A chosen maximum zone-centre phonon frequency without LO shift sought among crystals of the CdI2 type

Sought among 12 crystals of the CdI2 type: a maximum zone-centre phonon frequency without LO shift of 305 cm⁻¹, within 7 cm⁻¹. Candidates are calculated one at a time with LDA in CP2K.

The mean nearest-neighbour distance of the candidates, from earlier calculations:

| candidate | mean nearest-neighbour distance (Å) |
|---|---|
| VSe2 | 2.4446 |
| SnTe2 | 3.0130 |
| Al2Ga | 2.8154 |
| SiTe2 | 2.7018 |
| Al2Co | 2.4008 |
| MnI2 | 2.8421 |
| NiTe2 | 2.5611 |
| ZrS2 | 2.5280 |
| ZrTe2 | 2.8644 |
| ZrSe2 | 2.6574 |
| VS2 | 2.3096 |
| SnS2 | 2.5571 |

Previous results for crystals of the CdI2 type mostly pair a larger mean nearest-neighbour distance with a lower maximum zone-centre phonon frequency without LO shift, and candidates are chosen accordingly.

First candidate: SnS2, 338 cm⁻¹.

The result is too high, which points to a larger mean nearest-neighbour distance. The next candidate is therefore SiTe2, with a mean nearest-neighbour distance of 2.7018 Å, and it gives 308 cm⁻¹.

This crystal is the one looked for, and the search ends here.